## Searching over the strain along [11-20] under uniaxial stress for a chosen minimum direct gap of ZnGeO3 (R3c)

The question is at which strain along [11-20] under uniaxial stress the minimum direct gap of ZnGeO3 (R3c) reaches 2.856 eV, within 0.007 eV. I answered it with calculations using MVS in VASP 6.6.1. Structures came from an earlier relaxation with r2SCAN. Keep in mind that calculations could only be done for -2, -1, 0, +1 and +2 %.

I began at +2 % and got 2.791 eV.

With the first run at the end of the range already too low, the search could only move one way. Running +1 % gave 2.858 eV.

That is within tolerance of the target, so the search stops here.

Exactly 2.856 eV would fall at about +1.03 %, interpolated between the runs.